### Candidates from crystals of space group Pmmm with a required formation energy

We look for a crystal among 12 crystals of space group Pmmm whose formation energy is -0.1325 eV/atom, to within 0.0300 eV/atom. Each candidate is calculated in turn with PBE+D3(BJ), using CP2K.

The table below gives the mean nearest-neighbour distance of the candidates, as obtained in earlier calculations.

```
candidate  mean nearest-neighbour distance (Å)
AlAuPbAs2                               2.6903
ZnAlCuSb2                               2.6623
ZnAlCuAs2                               2.5519
Al3GaAu2                                2.6585
LiAlPbAs2                               2.6334
Li7InO4                                 1.8911
Al3GaCu2                                2.4874
ZnAlCuBi2                               2.7244
Te3O4                                   2.1271
ZnAlCuP2                                2.4415
Se3O4                                   1.9345
Li2Al3Ga                                2.5310
```

Among crystals of space group Pmmm, a larger mean nearest-neighbour distance has mostly gone together with a higher formation energy in earlier results. The search uses this as a guide.

Starting with LiAlPbAs2, we obtain a formation energy of 0.0198 eV/atom. Since the value is too high, the next candidate is Li2Al3Ga, with a smaller mean nearest-neighbour distance of 2.5310 Å. Its result is 0.1200 eV/atom. Against expectation, the result for Li2Al3Ga is further off. The mean nearest-neighbour distance is only a rough guide, and the search proceeds. Since the value is too high, the next candidate is ZnAlCuP2, with a smaller mean nearest-neighbour distance of 2.4415 Å. Its result is 0.1469 eV/atom. For ZnAlCuP2 the value moved the wrong way, which shows that the mean nearest-neighbour distance is not the only factor. The search continues from here. To bring the value down, we go to a smaller mean nearest-neighbour distance. The candidate Se3O4, at 1.9345 Å, gives -0.1157 eV/atom. This is the crystal that was looked for, so the search ends here.